I want to find the biaxial strain in the (100) plane at which YSc2N3 (P4/mmm) has a volume per atom of 12.038 Å³, within 0.030 Å³. For this, I run PBEsol calculations in VASP 6.6.1. My calculations are restricted to the settings -1.5, -0.75, 0, +0.75 and +1.5 %, so I cannot evaluate any value in between.

My first calculation is at +0.75 %, with a result of 12.459 Å³. So far the value is too high. It is known that stretching a crystal usually gives it more volume. I therefore choose 0 % as the next setting and obtain 12.318 Å³. I estimate the target at about -1.49 % with a straight line through the previous two runs. Running at -1.5 %, the nearest setting, I obtain 12.045 Å³. That meets the target of 12.038 Å³ within the tolerance, and the search ends after three runs.